Tuning the lattice thermal conductivity at 300 K of KMgF3 (cubic perovskite) by biaxial strain in the (001) plane

For KMgF3 (cubic perovskite), the biaxial strain in the (001) plane is sought that gives a lattice thermal conductivity at 300 K of 5.65 W/(m K) to within 0.06 W/(m K). Each setting is evaluated with PBEsol in GPAW. Calculations are available only at 0, +0.8, +1.6 and +2.4 %, so the question can be answered only for these settings.

For the first run, at 0 %, the value obtained is 6.03 W/(m K).

Because the opening run at the extreme end of the range already produced a value above the target, the search could move in one direction only. At +1.6 % the result was 5.20 W/(m K).

A straight line through the last two runs reaches the target at about +0.73 %. The nearest available setting is +0.8 %, which gives 5.68 W/(m K).

In total three runs were needed, as this result falls within the tolerance.